The longitudinal speed of sound of crystals that contain antimony: looking for a match

The task is to find, among 12 crystals that contain antimony, a crystal with a longitudinal speed of sound of 5.128 km/s give or take 0.050 km/s. We work through the candidates one by one, using PET-MAD-S 1.6 in UPET.

Here is the mean atomic mass of each candidate, known before the search begins.

\begin{tabular}{lrr}
\hline
candidate & structure & mean atomic mass (u) \\
\hline
Al3SbP2 & P3m1 & 44.11 \\
GaIn5SbP5 & Pmm2 & 76.70 \\
GaInSbAs & Pmm2 & 95.31 \\
LuAgSb4O12 & P-1 & 53.44 \\
Ca6Ag6SbAsP4 & P-6 & 67.13 \\
K8Sb5P & Cm & 68.04 \\
AlGa3Sb3P & Cm & 79.05 \\
Pd4Sb4TeSe3 & R3 & 106.44 \\
Ga4In4Sb7As & Pm & 104.09 \\
Ga3SbAsP & P3m1 & 72.80 \\
Ga3In2BSb6 & P3m1 & 98.35 \\
Zr2AlSb3 & P-4m2 & 95.79 \\
\hline
\end{tabular}

We can use what earlier results tell us about crystals that contain antimony. In these, the ones with a higher mean atomic mass mostly have a lower longitudinal speed of sound, and this steers the search.

We begin with GaIn5SbP5, which gives 4.555 km/s. We are too low, which points to a crystal with a lower mean atomic mass. With 67.13 u, Ca6Ag6SbAsP4 fits, and it gives 4.678 km/s. The value lies below the target, so we turn to LuAgSb4O12, whose mean atomic mass of 53.44 u is lower. It comes out at 5.100 km/s. So this crystal is the one we were searching for, and we can stop here.